**Which biaxial strain in the plane normal to [111] gives GaAs (zinc blende) the wanted pressure**

The question was at which biaxial strain in the plane normal to [111] the pressure of GaAs (zinc blende) reached -1.50 GPa, within 0.08 GPa. We answered it with PBEsol calculations in the unnamed code. The available settings were -2.5, -1.25, +0.83, +1.25 and +1.67 %. No others could be used.

The first run was at -2.5 %. It gave 2.95 GPa. Stretching a crystal lowers the pressure in it. The value so far was too high, so this fixed the side to search. We ran +0.83 % and obtained -0.85 GPa. A straight line through the last two runs reached the target at about +1.40 %. The nearest available setting was +1.25 %. It gave -1.26 GPa. A linear estimate put the target at about +1.50 %. The next run used +1.67 %, the nearest setting. Result: -1.65 GPa. +1.25 % and +1.67 % were neighbouring settings. The target of -1.50 GPa lay between their results. Neither result was within the tolerance. The closer one was +1.67 %, at -1.65 GPa. A straight line between the two results reached the target at about +1.51 %.